# Searching crystals that contain molybdenum for a wanted Fermi velocity

Our task is to find, among 11 crystals that contain molybdenum, a crystal whose Fermi velocity is 5.0 ×10⁵ m/s, within 0.1 ×10⁵ m/s. We use WC in GPAW 26.7.0 and calculate one candidate after another. A different method, PBEsol, was used earlier to relax the crystal structures. For every candidate, the mean atomic mass is known in advance:

```
candidate  structure  mean atomic mass (u)
NbW2Mo          P4mm                   139
NbMoN2          R-3m                    54
VMoN2         P4/mmm                    44
VMoN2           R-3m                    44
CrMoN2        P4/mmm                    44
VMoC             R3m                    53
NbMo3           Cmmm                    95
MoSiC           I4mm                    45
TaW2Mo          P2/m                   161
HfMoN2        P4/mmm                    76
PtMoSi          I4mm                   106
```

Earlier results for crystals that contain molybdenum show that those with a higher mean atomic mass mostly have a higher Fermi velocity. We use this to guide our choice.

1. We start with MoSiC. Its Fermi velocity comes out as 4.7 ×10⁵ m/s.
2. Since the result is too low, the next candidate should have a higher mean atomic mass. We take VMoC (53 u) and get 3.5 ×10⁵ m/s.
3. Here the rule of thumb fails, since VMoC gives a value further from the target. The mean atomic mass is not all that matters, so we keep searching. Since the result is too low, the next candidate should have a higher mean atomic mass. We take NbMo3 (95 u) and get 7.2 ×10⁵ m/s.
4. The linear estimate from the last two results is a mean atomic mass of about 70 u. Among those left, HfMoN2 is nearest at 76 u, and its result is 5.0 ×10⁵ m/s.

That is the crystal we wanted. The search ends here.